At which biaxial strain in the (0001) plane does the band gap of Al5InN6 (P3m1) come to 2.243 eV within 0.020 eV? This was determined from a series of GLLB-SC calculations performed with GPAW 26.7.0. The atomic positions and cell parameters used were those obtained from a previous r2SCAN relaxation. Runs are available at -3, -2, -1 and 0 % and at no other settings.

The first run, at 0 %, gives 2.693 eV. Since the first run was made at an extreme setting and the value obtained was too high, the remaining settings all lie on one side. Of these, -1 % is the next, and it gives 2.564 eV. A straight line through the last two runs reaches the target at about -3.5 %. The nearest available setting is -3 %, which gives 2.254 eV. With the target of 2.243 eV now matched within the tolerance, the search ends after three runs.